We look for the biaxial strain in the (0001) plane at which MoN (NiAs type) has a Fermi velocity of 6.660 ×10⁵ m/s, within 0.009 ×10⁵ m/s. The runs use PBE in VASP. Calculations exist for 0, +0.5, +1 and +1.5 % and for no other settings.

At +1 %, the first run gives 6.726 ×10⁵ m/s. The result is above the target. A single run cannot tell the direction, so the next one is at 0 %. It gives 6.832 ×10⁵ m/s. A straight line through the last two points gives about +1.62 %. The nearest available setting is +1.5 %. It yields 6.656 ×10⁵ m/s. The result meets the tolerance. We stop here.